### The band gap of In2Ge2O7 (C2/m) and the biaxial strain in the (001) plane needed to reach a given value

For In2Ge2O7 (C2/m), we look for the biaxial strain in the (001) plane that brings the band gap to 1.911 eV, allowing a deviation of 0.007 eV, and we do so by running LDA calculations in GPAW 26.7.0. The geometries entering these calculations come from a prior relaxation with r2SCAN. The only settings at which we can run the calculation are 0, +0.5, +1 and +1.5 %.

We begin at 0 %, where the calculation yields 1.998 eV. The first run was made at one end of the range of settings, and its value came out too high. Only settings on one side of it are left to try, so we turn next to +1 %, which gives 1.911 eV. Since this is within the tolerance of the target, the search ends at this point.